Target: a volume per atom of 25.342 Å³ for GaInAs2 (Aem2), to within 0.006 Å³. Variable: strain along [001] under uniaxial stress. Calculations: r2SCAN, VASP. Calculations are available only at -1.5, -1, -0.5 and 0 %.

At 0 %, the calculation yields 25.471 Å³. It is known that stretching a crystal usually gives it more volume. As the value so far is too high, the search continued with -1 %. The result was 25.383 Å³. A straight line through the last two runs reaches the target at about -1.47 %. The nearest available setting is -1.5 %, which gives 25.341 Å³. This meets the target within the tolerance. No further runs were made.